The aim is to find the biaxial strain in the (0001) plane at which GeBi3SbTe7 (P3m1) attains a volume per atom of 32.776 Å³ (tolerance 0.070 Å³). Calculations with rev-vdW-DF2 in VASP are used to answer this. Calculations are available only at the following settings: -1.2, 0, +1.2 and +2.4 %.

Starting at 0 %, the value obtained is 32.904 Å³.

At this stage the result is too high. It is known that stretching a crystal usually gives it more volume. The search therefore moves to -1.2 %, where the value is 32.574 Å³. Although the target of 32.776 Å³ lies between the results for the neighbouring settings -1.2 % and 0 %, neither is within the tolerance. The closest result belongs to 0 %, namely 32.904 Å³. By linear interpolation, the target would be reached at approximately -0.5 %.